Find the biaxial strain in the (001) plane for which the mean nearest-neighbour distance of Nb2O2F3 (C2/c) equals 2.0193 Å, within 0.0009 Å. The calculations use PBEsol and run in Quantum ESPRESSO. Calculations are available only at 0, +1, +2 and +3 %.

First, a run at +3 %. This gives 2.0254 Å.

The value so far is too high. We know that stretching a crystal usually moves its atoms apart. So the next setting is +2 %, on the side this points to. It gives 2.0188 Å.

This value is close enough to the target of 2.0193 Å. The search stops here.

Between the runs, interpolation puts the exact value of 2.0193 Å at about +2.08 %.